# Finding the strain along [110] under uniaxial stress that gives BP (zinc blende) a target volume per atom

This page tracks a search for the strain along [110] under uniaxial stress that brings the volume per atom of BP (zinc blende) to 11.794 Å³ within 0.020 Å³, with each run done in tblite at the GFN1-xTB level. The calculations can only be carried out at -2, -1, 0, +1 and +2 %, so the answer has to come from among these settings.

The first run, at 0 %, gives 11.968 Å³. Our current value is too high. Physics points the way here: stretching a crystal usually gives it more volume. Following that, we moved to -1 % and obtained 11.887 Å³. A linear estimate based on the last two runs suggests about -2.1 %, so the next run is at -2 %, which comes out at 11.806 Å³. With that, the result sits within the tolerance of the target, and the search closes after three runs.